At which biaxial strain in the (110) plane does the mean nearest-neighbour distance of TiPtGe (half-Heusler) reach 2.5501 Å, within 0.0030 Å? Calculations with r2SCAN in VASP 6.6.1 are used to find it. The choice of setting is restricted to -3, -1.5, 0, +1.5 and +3 %.

A first calculation at −3 % yields 2.5198 Å.

The current value is too low. Since stretching a crystal usually moves its atoms apart, the next run uses −1.5 %, which gives 2.5483 Å.

This matches the target within tolerance. Two runs in total.